Among 10 point defects in crystals that contain arsenic, one with a change in volume per atom of −0.94 %, within 0.10 %, was sought by calculating candidates in sequence with GPAW 26.7.0 and LDA. The distance to the site's neighbours of each candidate is known from earlier calculations and is listed in the following table.

```
candidate	crystal structure	defect	mean distance to neighbours (Å)
AlIn2SbAs2	Imm2	10% Te	2.8055
Si3As4	P-43m	Sn-doped, cell of 28 atoms	2.5760
Al6As5P	Cm	Sb-doped, cell of 24 atoms	2.5635
Ga3As2P	Imm2	S-doped, cell of 30 atoms	2.4424
Ga5SbAs4	R3m	Se-doped, cell of 30 atoms	2.5621
AlBAs2	R3m	Si-doped, cell of 28 atoms	1.9855
Al2In2As3P	R3m	Mg-doped, cell of 32 atoms	2.5305
BAs	P6_3/mmc	Si-doped, cell of 48 atoms	1.9269
AlGa5As5P	P3m1	20% Te	2.6720
Cd2AsBr	R3m	Ga-doped, cell of 28 atoms	2.3940
```

Among point defects in crystals that contain arsenic, a larger distance to the site's neighbours has mostly gone with a larger change in volume per atom in earlier results. This guided the choice of candidates.

1. I began with S-doped Ga3As2P, which gave 1.15 %.
2. To bring the value down, I chose Si-doped BAs, whose distance to the site's neighbours is smaller at 1.9269 Å. Its result was −1.32 %.
3. I estimated the required distance to the site's neighbours at about 2.0062 Å with a straight line through the last two points. Si-doped AlBAs2, at 1.9855 Å, was the closest match left and gave −0.84 %.

This crystal is the one that was sought, and the search ended after three runs.